Finding a target maximum zone-centre phonon frequency without LO shift among crystals that contain barium

In this part I wanted to find out which of 13 crystals that contain barium has a maximum zone-centre phonon frequency without LO shift of 777 cm⁻¹, within 20 cm⁻¹. I calculated the maximum zone-centre phonon frequency without LO shift for one candidate at a time with SevenNet-l3i5 in SevenNet.

From earlier calculations, I already knew the bulk modulus of each candidate. These values are listed here:

| candidate | structure | bulk modulus (GPa) |
|---|---|---|
| BaSrNb2O6 | Fm-3m | 169.10 |
| BaAlGaO3F2 | P-62c | 87.31 |
| Ba2PbBiS6 | C2/m | 47.73 |
| Ba2NbInO6 | P4/mmm | 128.20 |
| RbBaFe4As4 | Cmmm | 60.54 |
| BaSrHgP2 | Cmc2_1 | 38.65 |
| BaCaW2S6 | P4/mmm | 95.77 |
| Ba2CdHgO4 | P4/mmm | 50.43 |
| BaSrIr2O6 | P4/mmm | 167.54 |
| BaHf2PbO6 | P4/mmm | 160.14 |
| Ba3Zr2HfO9 | P-3m1 | 151.61 |
| Ba3Ti2SnO9 | Cmm2 | 126.36 |
| Ba2ZrTiO6 | P4/mmm | 155.11 |

For crystals that contain barium, earlier results suggest that the maximum zone-centre phonon frequency without LO shift is mostly higher when the bulk modulus is higher. I used this rule to pick candidates. My first calculation was for Ba2NbInO6, with a result of 712 cm⁻¹. To bring the result up, I went to Ba3Zr2HfO9, which has a higher bulk modulus (151.61 GPa). Its result was 770 cm⁻¹. So this is the crystal I was searching for, and I stopped at this point.